**Matching a prescribed Debye temperature within crystals of space group Amm2**

Among 14 crystals of space group Amm2, one with a Debye temperature of 206.9 K within 20.0 K is sought. Candidates are calculated one after another using PET-OMat-S in UPET 0.3.1.

The table below lists the mean nearest-neighbour distance of each candidate, taken from earlier calculations.

| candidate | mean nearest-neighbour distance (Å) |
|---|---|
| AlB3P4 | 2.0299 |
| Al5CoPt3Ru | 2.5858 |
| CoCu | 2.4686 |
| Ca2ZnPt | 2.8304 |
| Hf3WO8 | 2.1035 |
| Cu2AgSn | 2.7232 |
| Na6SbPTe8 | 2.8691 |
| Zn3GaNi3As | 2.5472 |
| Hf3WSi8 | 2.5518 |
| Li4P3C2N | 1.8020 |
| Si5GeSn2 | 2.4415 |
| Ta2WMoC4 | 2.2039 |
| CuAuPt4Sn2 | 2.7804 |
| ZrTi9Ge6 | 2.6065 |

For crystals of space group Amm2, previous results show a lower Debye temperature in most cases where the mean nearest-neighbour distance is larger. This relation directs the search.

The first candidate is Hf3WSi8, with a Debye temperature of 381.3 K. The value lies above the target. The search therefore moves to Na6SbPTe8, with a larger mean nearest-neighbour distance of 2.8691 Å, and obtains 119.3 K. Following a straight line through the two most recent results leads to a mean nearest-neighbour distance near 2.7630 Å. The next candidate is therefore CuAuPt4Sn2, at 2.7804 Å, giving 183.5 K. A straight line through the last two results places the target at a mean nearest-neighbour distance of about 2.7481 Å. Of the remaining candidates, Cu2AgSn comes closest (2.7232 Å) and gives 207.6 K. The result matches the target of 206.9 K within the tolerance, so this is the crystal that was looked for.